The aim here is to find the pressure that gives W3MoS8 (P-6m2) a density of 7.95 g/cm³, within 0.04 g/cm³. I ran the calculations with PBE+D3(BJ) in VASP. Runs can be done at 0, 2, 4 and 8 GPa and at no other setting.

The first run, at 2 GPa, gave 7.44 g/cm³. At this point the result was too low. It is known that pressure raises the density, and that told me which side to search on. The next setting was 8 GPa, with a result of 7.94 g/cm³. Since this lies within the tolerance, no further runs were needed. The search took two runs in total.